The question for SiGe (Cm) is at which pressure its lattice parameter c reaches 6.42 Å, within 0.01 Å. We are answering it with Tersoff calculations in LAMMPS 22 Jul 2025. The available settings are 0, 1, 2 and 3 GPa, and nothing in between can be run.

The first run, at 0 GPa, gives 6.44 Å. So far the result is too high. Since pressure usually shortens the lattice parameters, we moved to 2 GPa next, and that gave 6.39 Å. Following a straight line through the last two runs, the target should be near 0.8 GPa. At 1 GPa, the nearest setting available, we get 6.41 Å. We are now within the tolerance of the target, so no further runs are needed. In total the search took three runs.